**Selection from crystals that contain oxygen by minimum direct gap**

Candidates: 9 crystals that contain oxygen. Target: a minimum direct gap of 2.7 eV, within 0.2 eV. Method r2SCAN+D3(BJ), code VASP, one candidate per run. Structure relaxation was done separately, with r2SCAN, before these calculations.

For all candidates, the mean atomic mass is known beforehand:

```
candidate     structure  mean atomic mass (u)
SiO2             P3_221                  20.0
LaLuO3             C2/m                  72.4
RbHgCO3F          P-6m2                  52.2
Na4SnO3              Cc                  32.3
ZnGa2In2CdO8         Pm                  48.2
CaSO4              Cmcm                  22.7
Na4PbO3              Cc                  43.4
Al2SiO5            C2/c                  20.3
HgSiO3              R32                  55.3
```

The choice follows a trend seen in earlier results for crystals that contain oxygen: where the mean atomic mass is higher, the minimum direct gap is mostly smaller.

Starting with CaSO4 gives a minimum direct gap of 7.4 eV. Too high. The next choice is RbHgCO3F, whose mean atomic mass is higher at 52.2 u. It yields 0.7 eV. Linear estimate: mean atomic mass about 43.4 u. Nearest remaining candidate: Na4PbO3, at 43.4 u. Result: 2.6 eV. This is the crystal sought, and the search ends.